# Li8WO6 (R-3): the biaxial strain in the (0001) plane that gives a chosen mean nearest-neighbour distance

Calculations with PBEsol in VASP are used to find the biaxial strain in the (0001) plane that brings the mean nearest-neighbour distance of Li8WO6 (R-3) to 1.96 Å, within 0.01 Å. Calculations can be done at -3, -1.5, 0, +1.5 and +3 % and at no other setting.

Starting at +1.5 %, the result is 1.93 Å. It is known that stretching a crystal usually moves its atoms apart. With the current value too low, the search continues at +3 %, which yields 1.96 Å. With this value the target of 1.96 Å is met, and no further run is needed.